Volume per atom of CdZnS2 (P3m1) as a function of biaxial strain in the (10-10) plane

This entry determines the biaxial strain in the (10-10) plane at which CdZnS2 (P3m1) attains a volume per atom of 23.4 Å³, within a tolerance of 0.1 Å³. The calculations use MACE-MPA-0 and were run in MACE. It should be understood that results can be obtained solely at 0, +1, +2 and +3 %.

Starting at 0 %, one obtains 23.1 Å³.

The next run uses +2 % and gives 23.6 Å³. This setting was chosen because the value so far was too low, and stretching a crystal usually gives it more volume.

According to a straight line through the last two points, the target lies at about +1.2 %. Of the available settings, +1 % is nearest. It yields 23.4 Å³.

It agrees with the target of 23.4 Å³ within the tolerance, which concludes the search.